## Searching crystals of space group P2/m for a chosen shear modulus

Among 13 crystals of space group P2/m, we looked for one with a shear modulus of 29.2 GPa, allowing 6.0 GPa, and evaluated the candidates one by one with PET-OMAD-S in UPET.

From earlier calculations, the candidates have the following values of formation energy.

\begin{tabular}{lr}
\hline
candidate & formation energy (eV/atom) \\
\hline
Zr2TiN3 & -1.9181 \\
In4Cu3Au & -0.0291 \\
ZrTi2N3 & -1.9110 \\
CsRbCd8As6 & -0.2120 \\
Al5Cd & 0.0693 \\
MgSnPb4Se4S2 & -0.6271 \\
ZrW2MoN4 & -0.7267 \\
Sc4Sb2AsP & -1.2235 \\
Ag3RhSn4 & -0.1112 \\
BaLaSi4 & -0.4891 \\
Ti3Ta2NbC6 & -0.8659 \\
Sc4AlGa2InN8 & -1.1440 \\
Ti3TaNb2C6 & -0.8427 \\
\hline
\end{tabular}

For crystals of space group P2/m, earlier results show a lower shear modulus mostly where the formation energy is higher, so this trend guides the search.

The search began with Ti3Ta2NbC6, with a result of 161.5 GPa. Too high, so a higher formation energy was needed next. Al5Cd, with a formation energy of 0.0693 eV/atom, yields 25.5 GPa. With this the target of 29.2 GPa is met within the tolerance, and this crystal is the answer.